# Screening crystals that contain potassium by minimum direct gap

We search among 12 crystals that contain potassium for one with a minimum direct gap of 1.96 eV within 0.10 eV, computing one candidate at a time with HSE06 in VASP. The structures come from a prior relaxation with r2SCAN. The mean atomic mass is already known for every candidate. The table lists it:

```
candidate,mean atomic mass (u)
KMgBiH6 (P3m1),31
KTaO2 (P6_3/mmc),63
K5AgSe3 (P-62m),60
KLiNb2O6 (R3m),33
K5CuSe3 (P-62m),55
K3AsS4 (I-42m),40
K2NaRhF6 (Fm-3m),32
KScHf2O6 (Pmm2),54
K2NiCl4 (P4/mmm),40
KBaNbSnO6 (F-43m),48
K2O (antifluorite),31
K5Sr2Bi3 (I4/mmm),100
```

Among crystals that contain potassium, a higher mean atomic mass has mostly gone together with a smaller minimum direct gap in earlier results, and the search makes use of this. The search opens with K5Sr2Bi3. Its minimum direct gap is 0.47 eV. Too low. Next comes KTaO2, with a lower mean atomic mass of 63 u. We obtain 1.99 eV. With its value inside the tolerance around the target of 1.96 eV, this crystal completes the search after two runs.